**Search among films with (010) faces that contain germanium for a crystal with a given work function**

To find a work function of 2.179 eV within 0.030 eV among 14 films with (010) faces that contain germanium, candidates are calculated one at a time with PBEsol in GPAW 26.7.0.

The mean nearest-neighbour distance of each candidate, known from earlier calculations, is listed below.

```
candidate       crystal structure    film  mean nearest-neighbour distance (Å)
W2MoSi5Ge(010)                 Cm   4.6 Å                                 2.51
Ni2SiGe(010)               Pmc2_1  11.3 Å                                 2.28
W3Si5Ge(010)                 Fmm2   6.8 Å                                 2.52
Si6GeC(010)                    Cm   9.1 Å                                 2.12
VGeSn(010)                   Fdd2   4.5 Å                                 2.55
SiGeC(010)                   Imm2   6.8 Å                                 2.00
Sr2Ge(010)                   Pnma   5.1 Å                                 3.05
MgScGe2(010)                 Amm2   4.0 Å                                 2.63
Fe2SiGe(010)               Pmn2_1  11.0 Å                                 2.35
Nb2GeS(010)                  Imm2   6.9 Å                                 2.51
Si4GeC(010)                  Imm2   7.2 Å                                 2.12
Pt2SiGe(010)               Pmc2_1   6.0 Å                                 2.37
Si3GeC2(010)                   Cc  15.2 Å                                 1.96
Ni2Ge(010)                   Pnma   5.7 Å                                 2.36
```

Since earlier results for films with (010) faces that contain germanium show that a larger mean nearest-neighbour distance mostly goes with a smaller work function, the choice follows this trend.

We start with Ni2Ge(010), whose work function comes out as 4.863 eV. Since the result is too high, we turn to a larger mean nearest-neighbour distance and take MgScGe2(010) (2.63 Å). It gives 4.243 eV. The value exceeds the target, so Sr2Ge(010), with a larger mean nearest-neighbour distance of 3.05 Å, comes next and gives 2.170 eV. This crystal matches the target of 2.179 eV within tolerance and is the one sought, found after three runs.